The problem is to find the strain along [11-20] under uniaxial stress at which the volume per atom of InSe (R3m) reaches 29.34 Å³, within 0.01 Å³. Calculations with PET-MAD-S 1.6+D3(BJ) in UPET are used to answer it. Calculations are available only at the following settings: 0, +0.75, +1.5 and +2.25 %.

At 0 %, the initial run gives 29.25 Å³.

Because stretching a crystal usually gives it more volume, a result that is too low tells us on which side of the current setting to look. The next run uses +0.75 % and yields 29.34 Å³.

This value is close enough to 29.34 Å³, and the search is complete after two runs.